Candidates from a set of 16 crystals of space group P3_121 are calculated one at a time with r2SCAN in VASP, until one shows a density of 10.3 g/cm³ within 0.5 g/cm³. The following table gives the mean atomic mass of each candidate, available before the search.

```
candidate,mean atomic mass (u)
In,115
Ag,108
Ba,137
SiO2,20
Ga,70
Y,89
W,184
S,32
B,11
Bi,209
Br,80
Ti,48
Co,59
Ta,181
HgTe,164
Cu,64
```

The choice follows a trend from earlier results for crystals of space group P3_121: those with a higher mean atomic mass mostly show a higher density.

For Br, the first candidate, we obtain a density of 3.7 g/cm³.

To bring the value up, we select HgTe, whose mean atomic mass of 164 u is higher, and obtain 8.4 g/cm³.

The last two results place the target at a mean atomic mass of about 198 u on a straight line. Nearest among the remaining crystals is Bi (209 u), which gave 10.1 g/cm³.

The result identifies this crystal as the one sought.